Finding the biaxial strain in its plane that gives InS (single layer) a target ionisation energy

The question here is at which biaxial strain in its plane the ionisation energy of InS (single layer) reaches 6.541 eV, within 0.010 eV, and we answer it with MS2 calculations in VASP. Structure relaxation was done separately with PBEsol before the calculations shown here. The calculations can only be carried out at -1.5, -0.75, 0, +0.75 and +1.5 %, so the answer has to come from among these settings.

The first run, at 0 %, gives 6.587 eV.
The value is too high, and one run cannot show which direction helps, so we add a run at -1.5 %, giving 6.689 eV.
From a straight line through the previous two points, the target should lie at roughly +0.68 %. Running at the nearest setting, +0.75 %, gives 6.536 eV.
With that, the result sits within the tolerance of the target, and the search closes after three runs.